**Worked example: choosing among crystals of space group Pm by effective electron mass**

Which of 8 crystals of space group Pm has an effective electron mass of 0.354 mₑ, to within 0.020 mₑ? We calculate the effective electron mass for one candidate at a time, using LDA in Quantum ESPRESSO. The calculations were done on structures relaxed beforehand with a separate method, PBEsol.

For each candidate, the minimum direct gap has been calculated before, and we gather these values in the table below.

| candidate | minimum direct gap (eV) |
|---|---|
| Si5PbN8 | 1.6 |
| Zn4SeS3 | 1.6 |
| Si4GePbN8 | 1.6 |
| Cd4SeS3 | 0.7 |
| Si2GeSnO8 | 2.3 |
| AlGa2InAs4 | 0.3 |
| ZrSi4GeN8 | 2.6 |
| Zn4Te3Se | 0.7 |

For crystals of space group Pm, earlier results indicate that minimum direct gap and effective electron mass mostly rise together: those with a larger minimum direct gap tend to have a larger effective electron mass. We let this steer the search.

1. We start with Zn4SeS3, for which the calculation gives 0.145 mₑ.
2. This is too low, so we turn to a crystal with a larger minimum direct gap: Si2GeSnO8, whose minimum direct gap is 2.3 eV. It gives 0.342 mₑ.

We have therefore found the crystal we were looking for, after two runs in total.